Using VASP 6.6.1 and PBEsol, the work function is calculated for candidates from a set of 12 films with (110) faces that contain gold, one at a time, until a value within 0.05 eV of 5.09 eV is found.

Table: mean nearest-neighbour distance of each candidate, taken from earlier calculations.

| candidate | crystal structure | film | mean nearest-neighbour distance (Å) |
|---|---|---|---|
| Mg2Al3Ga5Au5(110) | – | 11 Å, Mg at the surface | 2.5909 |
| AgAu2Sn3(110) | – | 15 Å, Ag at the surface | 2.9365 |
| ScAuSn(110) | half-Heusler | 6.8 Å | 2.7566 |
| CuAu3(110) | P4/mmm | 6.1 Å | 2.6886 |
| InAuSn2(110) | – | 7 Å, In at the surface | 2.9908 |
| Ni4AuPt(110) | – | 8 Å, Au at the surface | 2.4206 |
| TiAg2Au(110) | P4/mmm | 9.5 Å | 2.8009 |
| Ni2AuSn(110) | Heusler | 8.6 Å | 2.5922 |
| La2Au3Pd(110) | – | 8 Å, Pd at the surface | 2.7525 |
| AlGaAu(110) | P4mm | 10.8 Å | 2.5761 |
| MgAu(110) | CsCl type | 4.6 Å | 2.7700 |
| Fe2CoAu(110) | Pmmm | 8.5 Å | 2.4573 |

For films with (110) faces that contain gold, earlier results indicate that mean nearest-neighbour distance and work function mostly move in opposite directions: a larger mean nearest-neighbour distance goes with a smaller work function. This relation is used to select candidates.

Run 1, InAuSn2(110): 4.19 eV. Since the value falls short of the target, the search moves to a smaller mean nearest-neighbour distance. CuAu3(110), at 2.6886 Å, gives 5.12 eV. The result agrees with the target of 5.09 eV within the tolerance. This crystal is therefore the one sought, found after two runs.